The aim is to find, among 16 crystals that contain scandium, one with a band gap of 3.1 eV, within 0.1 eV. Candidates are calculated one after the other with optPBE-vdW in VASP.

From earlier calculations, the mean nearest-neighbour distance is known for each candidate. The values are:

| candidate | structure | mean nearest-neighbour distance (Å) |
|---|---|---|
| Sr2ScBiO6 | R-3 | 2.1979 |
| ScIn2Cu3O6 | C2/m | 1.9421 |
| ScAl3N4 | Amm2 | 1.9126 |
| Sc2TeSe2 | R3m | 2.7626 |
| ScMn3S4 | R-3m | 2.5885 |
| Y3ScS4 | Pm-3m | 2.7429 |
| ScZr3S4 | Pm-3m | 2.6260 |
| ScN | P4_2/mnm | 2.1050 |
| ScInGe2Te5 | P3m1 | 2.9469 |
| Sc3AgAs2Te2 | P-4m2 | 2.7133 |
| ScAlN2 | Cmmm | 1.9538 |
| CuScO2 | R-3m | 1.9253 |
| ScGe2BiSe5 | R3m | 2.7212 |
| ScGe2SbTe5 | P3m1 | 2.9628 |
| Sc3AlN4 | Amm2 | 2.0107 |
| Ca2ScBiO6 | R-3 | 2.1606 |

The choice of the next candidate follows a trend from earlier results for crystals that contain scandium: where the mean nearest-neighbour distance is larger, the band gap is mostly smaller. The calculation for CuScO2 comes first and yields 2.3 eV. This is too low, so the next candidate has a smaller mean nearest-neighbour distance: ScAl3N4, with 1.9126 Å. It gives 3.1 eV. The crystal meets the criterion, so no further candidate is needed. Total: two runs.